Sought is a crystal among 11 films with (11-20) faces that contain selenium whose ionisation energy is 5.76 eV (within 0.07 eV). Candidates are calculated one after the other with HSE06, using VASP. The calculations were done on structures that had previously been relaxed with PBEsol.

Values of band gap, known for each candidate from previous calculations, are summarised in the following table.

```
candidate           crystal structure                    film  band gap (eV)
Mg2Zn2TeSe3(11-20)                  –  8 Å, Te at the surface            3.2
Sn2SeS(11-20)                    R-3m                   8.3 Å            1.2
Sn2PbSe3(11-20)                 P-3m1                   4.2 Å            1.8
YInTeSe(11-20)                    R3m                   4.2 Å            2.3
BaTiSe3(11-20)                   P3m1                   9.0 Å            1.5
MgHg2SeS2(11-20)                 P3m1                   8.4 Å            2.1
MgCdSe2(11-20)                    R3m                   4.3 Å            3.4
Zn2CdTe2Se(11-20)                P3m1                   4.3 Å            3.1
SnPb2Se3(11-20)                 P-3m1                   4.3 Å            1.8
ZnBe3Se2S2(11-20)                 R3m                   7.2 Å            3.5
Cd2HgSeS2(11-20)                 P3m1                   4.2 Å            2.7
```

Among films with (11-20) faces that contain selenium, a larger band gap has mostly been found together with a higher ionisation energy in earlier results. The choice of the next candidate was guided by this.

For MgCdSe2(11-20), the first candidate, an ionisation energy of 6.69 eV is calculated.

The value lies above the target, and a candidate with a smaller band gap is taken: YInTeSe(11-20) (2.3 eV), which gives 5.34 eV.

Following a straight line through the last two results, a band gap of about 2.6 eV should fit. Cd2HgSeS2(11-20), with 2.7 eV, is the nearest remaining and gives 6.25 eV.

Search outcome: no match. According to the guiding rule and the values computed so far, the wanted crystal should have a band gap in the range 2.3 eV to 2.7 eV. No candidate left untested falls within this range. The closest value, 5.34 eV, was given by YInTeSe(11-20).